From a set of 12 crystals of space group P4/mmm, a crystal with a refractive index of 1.619, within 0.030, is to be found by successive PBE calculations with VASP 6.6.1. Below, the candidates are given with the minimum direct gap known from earlier calculations.

```
candidate  minimum direct gap (eV)
Ba2InAgO4                     1.46
Ca6AsPCl6                     1.83
CaMgF4                        6.24
Li5CuSO2                      2.40
NaLaHf2O6                     3.71
Tl2BrCl                       2.06
BaHfAl2O6                     2.53
LaGa2BiO6                     2.72
Li2TaNbO6                     2.06
KTlI2                         2.91
KLaZr2O6                      3.26
CaCdF4                        4.24
```

Among crystals of space group P4/mmm, a lower refractive index has mostly been found together with a larger minimum direct gap in earlier work. The selection is guided accordingly.

The search begins with NaLaHf2O6, for which a refractive index of 2.116 is calculated. As the result is too high, CaMgF4 is calculated next, its minimum direct gap of 6.24 eV being larger. It yields 1.486. A smaller minimum direct gap is sought next because the value is too low, and CaCdF4, with a minimum direct gap of 4.24 eV, gives 1.583. The wanted crystal could not be located among the candidates examined. It is inferred from the results and the governing rule that its minimum direct gap lies between 3.71 eV and 4.24 eV, a range in which no untried candidate is found. Across the three runs performed, the closest value, 1.583, was computed for CaCdF4.